The question was which of 11 crystals that contain mercury has a formation energy of -1.29 eV/atom, within 0.06 eV/atom. The formation energy had to be calculated with PBE in VASP 6.6.1 for one candidate at a time.

The known values of mean atomic mass for the candidates are these:

```
candidate              mean atomic mass (u)
CuHg2Ru (P4/mmm)                     141.45
MgZnCdHgSe4 (Pm)                      89.82
LuAlHgC2 (P-4m2)                      85.31
Hg2TeS (R-3m)                        140.21
MgHg3Se2S2 (P3m1)                    106.02
MgHgO2 (Amm2)                         64.22
Hg3SiO5 (P4/nmm)                      78.87
Pr4Tb5Fe4Hg5 (P4/mmm)                143.59
K2Hg3Ge2Te8 (C2)                     123.07
Zn2Hg3Te4Se (Cm)                     132.19
Cd3HgS4 (Pm)                          83.26
```

For crystals that contain mercury, earlier results indicate that the formation energy is mostly higher where the mean atomic mass is higher. The choice of candidates followed this.

The search began with Hg3SiO5, which gave -1.03 eV/atom. Since this exceeds the target, I turned to a crystal with a lower mean atomic mass, namely MgHgO2 (64.22 u), and obtained -1.31 eV/atom. The search can stop here, as this crystal matches the target value, -1.29 eV/atom.